Question: which share of Te replaced by S gives ZrVTe8 (P422) a volume per atom of 18.71 Å³, to within 0.20 Å³? Runs with GPAW 26.7.0 at the PBEsol level settle it. No setting other than 0, 62.5, 87.5 and 100 % can be run.

At 0 %, the starting value is 28.32 Å³. Since the first run was already at an end of the range and came out too high, all remaining settings lie on one side. 62.5 % is next and gives 21.97 Å³. From a straight line through the last two runs, the estimate is 95 %. The run at 100 %, nearest to it, gives 18.08 Å³. As the target falls between the results for 62.5 % and 100 %, the run at 87.5 % is next, with 19.19 Å³. The target of 18.71 Å³ falls between the results for 87.5 % and 100 %, two adjacent settings, and neither result is within tolerance. So no setting fits. The closest is 87.5 % (19.19 Å³), and a straight line between the two meets the target at roughly 93 %.